We want a crystal among 12 crystals of four elements whose band gap is 1.686 eV to within 0.100 eV. Each candidate is calculated separately with HSE06@PBE in GPAW. Before these calculations, the structures were relaxed with PBE. The table lists the known mean atomic mass of every candidate.

| candidate | structure | mean atomic mass (u) |
|---|---|---|
| La2LuAlO6 | P3m1 | 57.58 |
| YAlGa2N4 | P-42m | 38.92 |
| AlGaIn3P5 | Cm | 59.60 |
| Ga2Tl2SeS3 | Pm | 90.42 |
| MgCdSeS | Pmm2 | 61.94 |
| Sr2YRuO6 | R-3 | 46.12 |
| LaYAl2O6 | P-3m1 | 37.78 |
| Y3Al3Ga2N8 | P3m1 | 37.45 |
| HfSiGe2O8 | P3 | 39.99 |
| AlGaInP3 | Cc | 50.74 |
| Ba3Ta2CdO9 | P-3m1 | 68.69 |
| K2NaYF6 | Fm-3m | 30.41 |

The choice follows a trend from earlier results for crystals of four elements: where the mean atomic mass is higher, the band gap is mostly smaller.

MgCdSeS is calculated first and gives 2.406 eV. Since the value exceeds the target, we pick Ba3Ta2CdO9, with a higher mean atomic mass of 68.69 u. Its result is 5.265 eV. The result for Ba3Ta2CdO9 moved away from the target, against the rule of thumb, so the mean atomic mass is not all that counts. The search continues. Since the value exceeds the target, we pick Ga2Tl2SeS3, with a higher mean atomic mass of 90.42 u. Its result is 1.658 eV. The result meets the target, so this crystal ends the search.